For PdPtGe2 (Pmc2_1), the share of Ge replaced by Si giving a formation energy of −0.518 eV/atom within 0.008 eV/atom is sought by calculation (MACE-MPA-0, MACE). Only the following settings are open for runs: 0, 25, 50, 75 and 100 %.

Starting at 0 %, the result is −0.475 eV/atom. The starting setting was the end of the available range, and its value was too high. The search can move in one direction only. Next: 25 %, giving −0.500 eV/atom. From a linear estimate through the last two points, the target lies at about 43 %. The nearest setting available is 50 %, which gives −0.541 eV/atom. Search ended without a match. The results for 25 % and 50 %, which are neighbouring settings, lie on either side of −0.518 eV/atom, both outside tolerance. 25 % is closest at −0.500 eV/atom. Interpolated setting for the target: about 36 %.

Below is a list of each run from first to last.

```
share replaced (%)	formation energy (eV/atom)
0	-0.475
25	-0.500
50	-0.541
```